We want to find, among 9 crystals of space group Fddd, one with a density of 10.27 g/cm³ give or take 0.20 g/cm³. Each candidate is calculated in turn using the unnamed code with PBEsol. The table below lists the mean atomic mass of each candidate, which is already known.

| candidate | mean atomic mass (u) |
|---|---|
| TaSi2 | 79 |
| Mo | 96 |
| In2Ru | 110 |
| NaH2N | 10 |
| Ti | 48 |
| VSi2 | 36 |
| NbSi2 | 50 |
| Nb | 93 |
| TiGe2 | 64 |

In earlier results for crystals of space group Fddd, the density was mostly higher where the mean atomic mass was higher. We use that to pick the next candidate. The first candidate is Ti, and its density comes out at 4.80 g/cm³. Below target. Going to a higher mean atomic mass, we calculate In2Ru (110 u) and get 10.19 g/cm³. The result lies within the tolerance, which makes this crystal the answer.